### Density among crystals that contain silver

The search looked for a density of 8.32 g/cm³, within 0.20 g/cm³, among 8 crystals that contain silver. Each candidate was calculated in turn in UPET 0.3.1 at the PET-MAD-S 1.6 level.

For all candidates, the mean atomic mass was known beforehand:

| candidate | structure | mean atomic mass (u) |
|---|---|---|
| Zn2AlAgSeS3 | Cm | 55.10 |
| Mg4AgAu3 | Im-3m | 99.50 |
| InCuAgSn | Pm | 101.24 |
| SrAg4As2 | R-3m | 95.56 |
| Ag2SnPbS4 | C2/m | 83.74 |
| ZrAg | R-3m | 99.55 |
| In3Ag7Au2 | Amm2 | 124.46 |
| AlGaAg2S4 | Aem2 | 55.09 |

The choice of candidates followed earlier results for crystals that contain silver, in which a higher mean atomic mass mostly came with a higher density.

AlGaAg2S4 was calculated first. Its density was 4.23 g/cm³.

A candidate with a higher mean atomic mass was needed because the result was too low. SrAg4As2, with 95.56 u, gave 7.52 g/cm³.

A linear estimate from the last two results placed the target near a mean atomic mass of 105.40 u. The closest candidate left was InCuAgSn, with 101.24 u, which gave 8.33 g/cm³.

The search ended here, since this was the crystal that had been sought.